**Finding the biaxial strain in the (0001) plane that gives HfPbO3 (R3m) a target band gap**

The task is to find the biaxial strain in the (0001) plane at which HfPbO3 (R3m) has a band gap of 3.021 eV, within 0.010 eV. Calculations with PBE in Quantum ESPRESSO provide the answer. For this task, you pick your runs from -1, 0, +1 and +2 % and from nothing else.

Run one uses −1 % and returns 3.080 eV.
The first value is too high, and the setting behind it already lies at the edge of the range. The remaining candidates all lie on one side, and +1 % comes next. It yields 3.058 eV.
Still short of the target, you push on to +2 %. The result is 2.991 eV.
None of the available settings works. The results for +1 % and +2 % enclose the target of 3.021 eV, and both lie outside the tolerance. Of the two, +2 % comes closest with 2.991 eV. A linear estimate places the target at about +1.6 %.